Calculations with PBEsol in Quantum ESPRESSO 7.5 were used to find the biaxial strain in the (010) plane at which the mean nearest-neighbour distance of ZrNb3O8 (Cmmm) is 2.165 Å, within 0.002 Å. Only 0, +1.2, +2.4 and +3.6 % can be run, and nothing in between.

The initial calculation at +1.2 % gives 2.153 Å. The last value is too low, and stretching a crystal usually moves its atoms apart. The next setting is therefore +3.6 %, with a result of 2.177 Å. The last two runs, joined by a straight line, reach the target at roughly +2.4 %. At +2.4 %, the nearest possible setting, the result is 2.165 Å. That is within the tolerance of the target, so the search stops here after three runs.